We determine the biaxial strain in the (001) plane for which the band gap of AsPO4 (Pnma) comes to 6.346 eV, within 0.005 eV, by a sequence of calculations with HSE06@PBE in GPAW. Structural relaxation preceded the calculations and was carried out with PBE+D3(BJ). At settings other than -2.4, -1.6, -0.8 and 0 %, no runs could be done.

The calculation at -0.8 % serves as a starting point and gives 6.362 eV. Being too high, the result calls for a change of setting whose direction is not yet known. The run at 0 % gives 6.396 eV.

The change moved the result away from the target, so the setting is taken to the other side, to -1.6 %. This gives 6.345 eV. The deviation from the target is now within the tolerance, and the search is concluded.

All runs of this section are collected in the following table in chronological order.

```
strain (%)  band gap (eV)
-0.8                6.362
0                   6.396
-1.6                6.345
```